Looking through crystals of three elements for the right band gap

Target: a band gap of 3.092 eV, within 0.300 eV, among 8 crystals of three elements. Each candidate is calculated separately with GLLB-SC in GPAW. Before these calculations, the structures had been relaxed with PBEsol. Here is the known mean atomic mass for every candidate:

| candidate | structure | mean atomic mass (u) |
|---|---|---|
| Mg3CdF8 | Amm2 | 28.11 |
| HfTiO4 | I4_1md | 48.39 |
| GaInN2 | R3m | 53.14 |
| Li6MgF8 | Fm-3m | 14.53 |
| CaWO4 | I4_1/a | 47.99 |
| B6PN5 | R3 | 13.82 |
| ZnCdTe2 | P-4m2 | 108.25 |
| TiGe2O6 | C2 | 32.12 |

Guide for the choice: in earlier results for crystals of three elements, those with a higher mean atomic mass mostly have a smaller band gap.

Starting with TiGe2O6, the calculated band gap is 6.996 eV. That's too high, so next is a crystal with a higher mean atomic mass: GaInN2, at 53.14 u. It gives 0.883 eV. The last two results, joined by a straight line, point to a mean atomic mass of about 45.54 u. Among the candidates left, CaWO4 is nearest, with 47.99 u, and gives 6.334 eV. Too high. Going to a higher mean atomic mass, I picked HfTiO4 (48.39 u), which gives 4.544 eV. Nothing found after four runs. The goal was 3.092 eV, and the results point to a mean atomic mass somewhere between 48.39 u and 53.14 u. No candidate left to try sits in that range. The nearest value came from HfTiO4, with 4.544 eV.